The aim is to find, among 10 crystals of three elements, one with an effective hole mass of 1.991 mₑ, within 0.080 mₑ. Candidates are calculated one by one with AM05 in VASP 6.6.1. Before these calculations, all structures were relaxed with PBEsol. The band gap of each candidate is known from previous calculations:

| candidate | structure | band gap (eV) |
|---|---|---|
| ScAl2N3 | P6_3mc | 3.2 |
| NbBiO4 | P-4m2 | 0.6 |
| Mg3Zn2O5 | R-3m | 2.4 |
| YTaO4 | P-4m2 | 2.3 |
| TeH2O3 | P1 | 3.5 |
| BaPO3 | P2_1/c | 5.3 |
| CdPbSe2 | Cm | 1.1 |
| TaSbO5 | Pm | 1.2 |
| AlInO3 | R3c | 2.5 |
| Al2GaN3 | P6_3mc | 3.2 |

In earlier results for crystals of three elements, the effective hole mass is mostly larger when the band gap is larger. This is used to choose the next candidate.

The first candidate is Mg3Zn2O5, with a calculated effective hole mass of 1.180 mₑ.

The value is below the target, so TeH2O3 comes next. Its band gap, 3.5 eV, is larger, and its result is 2.520 mₑ.

To bring the value down, ScAl2N3 is taken next, with a smaller band gap of 3.2 eV. It gives 2.019 mₑ.

This crystal meets the criterion, so no further candidates are checked.